Which of 14 yttrium-doped crystals has a change in volume per atom of −2.178 %, within 0.200 %? To find out, we calculate the change in volume per atom with PBEsol in VASP, one candidate at a time.

The distance to the site's neighbours of every candidate is known from previous calculations. Here they are:

<table>
<tr><th>candidate</th><th>crystal structure</th><th>defect</th><th>mean distance to neighbours (Å)</th></tr>
<tr><td>LaCuO2</td><td>R-3m</td><td>Y-doped, cell of 32 atoms</td><td>2.31</td></tr>
<tr><td>CdO</td><td>rock salt</td><td>Y-doped, cell of 32 atoms</td><td>2.29</td></tr>
<tr><td>SrF2</td><td>fluorite</td><td>Y-doped, cell of 24 atoms</td><td>2.29</td></tr>
<tr><td>LaTiNO2</td><td>I2_12_12_1</td><td>Y-doped, cell of 30 atoms</td><td>2.35</td></tr>
<tr><td>Cu2ZnSnS4</td><td>I-42m</td><td>Y-doped, cell of 32 atoms</td><td>2.57</td></tr>
<tr><td>Ga2O3</td><td>R-3c</td><td>Y-doped, cell of 40 atoms</td><td>2.21</td></tr>
<tr><td>MgZnO2</td><td>P3m1</td><td>Y-doped, −1.5% biaxial strain in the (0001) plane, cell of 36 atoms</td><td>2.11</td></tr>
<tr><td>Zr2HfTiO8</td><td>I-4</td><td>Y-doped, cell of 48 atoms</td><td>2.22</td></tr>
<tr><td>KLaSiS4</td><td>P2_1/m</td><td>Y-doped, cell of 28 atoms</td><td>2.78</td></tr>
<tr><td>Zr3Sn</td><td>Pm-3n</td><td>Y-doped, cell of 32 atoms</td><td>3.29</td></tr>
<tr><td>ZrHfO4</td><td>Cmmm</td><td>Y-doped, cell of 24 atoms</td><td>2.22</td></tr>
<tr><td>SrAl4</td><td>I4/mmm</td><td>Y-doped, cell of 25 atoms</td><td>3.43</td></tr>
<tr><td>SrHfO3</td><td>I4/mcm</td><td>Y-doped, cell of 30 atoms</td><td>2.60</td></tr>
<tr><td>ScIr2</td><td>cubic Laves</td><td>Y-doped, cell of 24 atoms</td><td>3.11</td></tr>
</table>

For yttrium-doped crystals, earlier results show that distance to the site's neighbours and change in volume per atom tend to move in opposite directions: a larger distance to the site's neighbours mostly means a smaller change in volume per atom. We use this to pick the next candidate.

1. We start with Y-doped CdO, which comes out at 1.237 %.
2. That is too high, so the next pick has a larger distance to the site's neighbours: Y-doped Zr3Sn, at 3.29 Å. It gives 0.967 %.
3. The value lies above the target. A crystal with a larger distance to the site's neighbours should help, so Y-doped SrAl4 (3.43 Å) is next, giving −2.176 %.

So this is the crystal we set out to find, and it took three runs to get there.